Target: a mean nearest-neighbour distance of 2.562 Å for Nb3AsP2 (Cm), within 0.001 Å. The biaxial strain in the (001) plane is varied. Runs use PBE in VASP 6.6.1. Runs are available only at 0, +0.75, +1.5 and +2.25 %.

The search starts at 0 %. The result is 2.551 Å. The value so far is too low. Since stretching a crystal usually moves its atoms apart, the next setting is +0.75 %. It gives 2.557 Å. The last two runs, joined by a straight line, point to about +1.38 %. The closest available setting is +1.5 %, which gives 2.562 Å. That is close enough to 2.562 Å. Search done after three runs.